## Screening films with (110) faces for a given surface energy

This brief looks among 12 films with (110) faces for one with a surface energy of 0.658 J/m², with a tolerance of 0.050 J/m². Runs use SevenNet-l3i5+D3(BJ) in SevenNet, one candidate at a time.

Known mean nearest-neighbour distances from earlier calculations, one per candidate:

```
candidate        crystal structure    film  mean nearest-neighbour distance (Å)
SrCl2(110)                fluorite  17.1 Å                                 2.97
HfSiO4(110)                  F-43m   8.8 Å                                 1.68
NaF(110)                 rock salt  16.4 Å                                 2.28
CdTe(110)              zinc blende  14.0 Å                                 2.79
TiO2(110)                 I4_1/amd   4.0 Å                                 1.83
InAs(110)              zinc blende  17.2 Å                                 2.65
Na3Bi(110)                   Fm-3m   8.1 Å                                 3.15
MgSiAs2(110)                 I-42d   8.4 Å                                 2.40
InCuSe2(110)                 I-42d   6.2 Å                                 2.41
Ta2O5(110)                    Cmmm   7.4 Å                                 1.89
CuInS2(110)                  I-42d   3.9 Å                                 2.31
Ca2Ti2MnO8(110)               C2/m   5.2 Å                                 1.92
```

Earlier results for films with (110) faces show that those with a larger mean nearest-neighbour distance mostly have a lower surface energy. I use this to guide the choice.

The search begins with MgSiAs2(110), with a surface energy of 0.850 J/m². That is too high, so I turn to a crystal with a larger mean nearest-neighbour distance: InAs(110), at 2.65 Å. It gives 0.626 J/m². That puts it within the tolerance of the target, so this is the crystal sought, found after two runs.